### Finding a crystal with a chosen maximum gap near the Fermi level among point defects in crystals that contain nitrogen

There are 13 point defects in crystals that contain nitrogen to choose from. We want one whose maximum gap near the Fermi level is 2.3 eV, within 0.1 eV, and we calculate one candidate at a time with r2SCAN in the unnamed plane-wave code.

Earlier calculations give the distance to the site's neighbours of each candidate. The table below lists these values.

| candidate | crystal structure | defect | mean distance to neighbours (Å) |
|---|---|---|---|
| Sc4In3N7 | C2/m | Sn-doped, cell of 28 atoms | 2.23 |
| Sc2GaIn2N5 | R3m | O-doped, cell of 40 atoms | 2.31 |
| AgCSN | Pnnm | Te-doped, cell of 32 atoms | 2.03 |
| Si5GeN8 | I-4 | Al-doped, cell of 56 atoms | 1.87 |
| BN | – | 11.1% Si, sheet | 1.70 |
| AlIn5N6 | P3m1 | Se-doped, cell of 36 atoms | 2.59 |
| YSc4N5 | C2/m | 4% C | 2.33 |
| ScInN2 | P3m1 | 11.1% Ti | 1.94 |
| AlGa2N3 | P3m1 | Ti-doped, cell of 48 atoms | 1.99 |
| Sc5GaN6 | P-3m1 | Ti-doped, cell of 48 atoms | 2.16 |
| AlGa3In2N6 | P3m1 | O-doped, cell of 48 atoms | 2.06 |
| Al3InN4 | P3m1 | Si-doped, cell of 32 atoms | 1.80 |
| Sc2InN3 | Immm | 10% Zr | 2.25 |

In earlier results for point defects in crystals that contain nitrogen, crystals with a larger distance to the site's neighbours mostly show a smaller maximum gap near the Fermi level. The choice of candidate follows this trend.

1. We start the search with Sn-doped Sc4In3N7 and obtain 1.7 eV.
2. The value is below the target. We therefore choose O-doped AlGa3In2N6, which has a smaller distance to the site's neighbours of 2.06 Å, and obtain 0.5 eV.
3. The result for O-doped AlGa3In2N6 moved away from the target, against the rule of thumb. So the distance to the site's neighbours is not all that matters. The search goes on. We are below the target, so the next crystal should have a smaller distance to the site's neighbours. BN with 11.1% Si fits, with 1.70 Å, and gives 2.3 eV.

The result lies within the tolerance, so we have found the crystal we wanted after three runs.